Calculations with r2SCAN+D4 in the unnamed code are used to find which of 12 films with (11-20) faces has an ionisation energy of 5.20 eV. Candidates are taken one by one, and a deviation of up to 0.04 eV is accepted. The structures come from an earlier relaxation with r2SCAN. The table below gives the band gap of every candidate, taken from earlier calculations.

\begin{tabular}{lrrr}
\hline
candidate & crystal structure & film & band gap (eV) \\
\hline
GaInAs2(11-20) & R3m & 6.2 Å & 0.63 \\
HgZnTe2(11-20) & R3m & 8.9 Å & 1.42 \\
Al2In2P3N(11-20) & P3m1 & 9.6 Å & 1.12 \\
MgZnSe2(11-20) & P3m1 & 8.3 Å & 2.98 \\
MgS2(11-20) & R-3m & 21.9 Å & 1.39 \\
Zn2BeSe2S(11-20) & P3m1 & 9.5 Å & 2.81 \\
Be4CdSe2S3(11-20) & R3m & 7.2 Å & 3.15 \\
ZnHgTeSe(11-20) & P3m1 & 4.3 Å & 2.41 \\
Cd3SeS2(11-20) & P-3m1 & 7.7 Å & 0.61 \\
CaSb2O6(11-20) & P-31m & 5.3 Å & 2.87 \\
ZnSe(11-20) & wurtzite & 8.1 Å & 2.69 \\
GaInBiAs(11-20) & R3m & 13.2 Å & 0.48 \\
\hline
\end{tabular}

In films with (11-20) faces, as earlier results show, the ionisation energy mostly rises with the band gap: a larger band gap goes with a higher ionisation energy. This guides the search. The first calculation, for ZnHgTeSe(11-20), gives 5.80 eV. The value lies above the target, so the next candidate needs a smaller band gap. HgZnTe2(11-20), with 1.42 eV, gives 5.33 eV. By a linear estimate from the last two results, the target lies near a band gap of 1.15 eV. The closest candidate left is Al2In2P3N(11-20) (1.12 eV). It gives 5.45 eV. The result for Al2In2P3N(11-20) moved away from the target, against the rule of thumb. So the band gap is not all that counts. The search goes on. Since the value is too high, GaInAs2(11-20) is chosen next for its smaller band gap, 0.63 eV. It gives 5.20 eV. This crystal is the one that was looked for, and the search ends after four runs.